We look for the biaxial strain in the (100) plane that brings the volume per atom of Hf2TiNbN4 (Pmmm) to 10.646 Å³, within 0.030 Å³, using PBEsol calculations in Quantum ESPRESSO. Only the settings -2, -1, 0, +1 and +2 % are available for runs.

The search starts at 0 %, which gives 10.691 Å³. The result so far is too high. As stretching a crystal usually gives it more volume, the search moves to −1 %, which yields 10.562 Å³. The target 10.646 Å³ lies between the results of the neighbouring settings −1 % and 0 %, yet both miss the tolerance. Closest: 0 %, giving 10.691 Å³. Linear interpolation puts the target at about −0.3 %.